### Worked example: searching crystals of space group F-43m for a given band gap

Problem: which of 10 crystals of space group F-43m has a band gap of 2.59 eV, within 0.20 eV? The band gap is calculated for one candidate at a time with PBE in GPAW.

For each candidate, the mean nearest-neighbour distance from earlier calculations is listed here.

| candidate | mean nearest-neighbour distance (Å) |
|---|---|
| CoNi2Pd | 2.52 |
| Ag2Te | 2.87 |
| NaInGeF6 | 2.03 |
| KClO4 | 1.76 |
| SrYTaZnO6 | 2.15 |
| AlNiCuPt | 2.58 |
| AlCoNiRu | 2.52 |
| SrCaHfGeO6 | 2.10 |
| KLaMgMoO6 | 2.11 |
| YFeNi4N8 | 1.86 |

Since earlier results for crystals of space group F-43m show that a larger mean nearest-neighbour distance mostly comes with a smaller band gap, the mean nearest-neighbour distance serves as a guide. A first calculation on AlNiCuPt returns 0.00 eV. Too low, then. Next is SrYTaZnO6, whose mean nearest-neighbour distance of 2.15 Å is smaller, and it yields 2.52 eV. Since this crystal meets the target, the search is complete after two runs.